## Matching a prescribed volume per atom within crystals that contain magnesium

Among 14 crystals that contain magnesium, one with a volume per atom of 28.601 Å³ within 0.800 Å³ is sought. Candidates are calculated one after another using MACE-MPA-0 in MACE 0.3.16. For each candidate, the mean atomic mass is available in advance:

```
candidate            mean atomic mass (u)
MgCd5O6 (P3m1)                       56.9
Mg2CdSb2 (P-3m1)                     80.9
Mg2Zn2CdS5 (R3m)                     45.2
MgTi6AlC2 (P4/mmm)                   36.3
Lu2MgAl (Heusler)                   100.3
MgCd3Se2S2 (Cmm2)                    72.9
MgCd4S5 (R3m)                        63.4
LiMgGa2Ge2 (P3m1)                    52.7
Mg3Ru2 (P4_132)                      55.0
Mg4TeSe3 (P-43m)                     57.7
MgZn4CdO6 (R3)                       41.2
SrMg (CsCl type)                     56.0
Mg4ZnHg3Te6Se2 (Cm)                 105.5
Sr3MgNb2O9 (P-3m1)                   41.1
```

For crystals that contain magnesium, previous results show a larger volume per atom in most cases where the mean atomic mass is higher. This relation directs the search.

Sr3MgNb2O9 is taken first and gives 13.347 Å³. This is too low, so a crystal with a higher mean atomic mass is taken next: Mg2CdSb2, whose mean atomic mass is 80.9 u. It gives 27.919 Å³. This crystal is therefore the one sought, and the search ends.